### A target substitution energy among point defects in crystals that contain silicon

This search asks which of 10 point defects in crystals that contain silicon has a substitution energy of 3.6 eV, within 0.2 eV. We calculate the substitution energy with PBEsol in VASP, one candidate at a time. The table below shows the change in volume per atom of each candidate, as found in earlier calculations.

| candidate | crystal structure | defect | change in volume (%) |
|---|---|---|---|
| HfSiSn2O8 | Cmm2 | Ga-doped, cell of 48 atoms | -0.91 |
| TiNiSi2 | P4/mmm | Sc-doped, cell of 32 atoms | 1.21 |
| Li2CdSiGe2 | R3m | Zn-doped, cell of 24 atoms | 1.14 |
| Mg2SiSnO6 | R3 | Ga-doped, cell of 40 atoms | 2.23 |
| CaNi4Si2Pb | P-6m2 | Pt-doped, cell of 32 atoms | 1.23 |
| Mg2TiSiO6 | R3 | B-doped, cell of 40 atoms | 1.93 |
| Si2Ge3Sn | Cm | In-doped, cell of 24 atoms | -0.42 |
| SiPbC2 | P3m1 | Al-doped, cell of 36 atoms | 0.62 |
| CoNi3Si8 | Pm-3m | Ag-doped, cell of 24 atoms | 4.56 |
| Hf2SiAs3 | P-4m2 | P-doped, cell of 24 atoms | -1.00 |

The search draws on a trend from earlier results: point defects in crystals that contain silicon with a larger change in volume per atom mostly have a higher substitution energy. The search begins with Pt-doped CaNi4Si2Pb, which gives -0.4 eV. The result falls short of the target. We pick Ag-doped CoNi3Si8, with a larger change in volume per atom of 4.56 %, and obtain 3.5 eV. This crystal reaches the target of 3.6 eV within the tolerance, and the search stops.